### Finding the share of In replaced by Tl that gives InI (single layer) the wanted lattice parameter b

The task here is to find the share of In replaced by Tl at which InI (single layer) has a lattice parameter b of 7.085 Å, allowing 0.005 Å either way. The calculations use PBE in GPAW 26.7.0. For this question, I am limited to 0, 33.3, 50, 83.3 and 100 %.

A run at 50 % comes first, and it yields 7.043 Å.

That is too low, and a single run does not tell me which way to go, so I make a second run at 0 %. It gives 6.994 Å.

From the last two runs, a straight line suggests about 93 %. I take 100 %, the nearest available setting, which gives 7.085 Å.

That meets the tolerance, and the search is complete.